Finding a wanted formation energy among crystals that contain indium

The question is which of 13 crystals that contain indium has a formation energy of -0.4769 eV/atom, within 0.0600 eV/atom. I calculated the formation energy for one candidate at a time, with LDA in CP2K.

The candidates and their known mean atomic mass:

| candidate | structure | mean atomic mass (u) |
|---|---|---|
| GaIn4BAs6 | Cm | 82.4 |
| Sc2AlInN4 | Cmmm | 36.0 |
| InBi | Immm | 161.9 |
| Al2In2BiAs3 | Amm2 | 89.7 |
| Al2GaIn2Sb5 | Imm2 | 96.2 |
| AlIn2SbP2 | I-4m2 | 73.4 |
| Al3Ga2InP6 | P31m | 43.4 |
| In4Sb3N | Amm2 | 104.8 |
| InF3 | ReO3 type | 43.0 |
| Ga4InSbP4 | R3m | 63.9 |
| AlInSbAs | Pmm2 | 84.6 |
| Al3InBAs5 | R3m | 58.1 |
| AlIn3Bi2Sb2 | Cm | 129.1 |

I went by a trend seen in earlier results for crystals that contain indium. Those with a higher mean atomic mass mostly have a higher formation energy. GaIn4BAs6 came first. Its formation energy is -0.0547 eV/atom. Too high, so I picked Ga4InSbP4, whose mean atomic mass is lower at 63.9 u. Its result is -0.2711 eV/atom. A straight line through the last two results puts the target at a mean atomic mass of about 46.3 u. Al3Ga2InP6 comes nearest among those left, at 43.4 u. It gives -0.4878 eV/atom. This is the one. The search among the crystals stops here.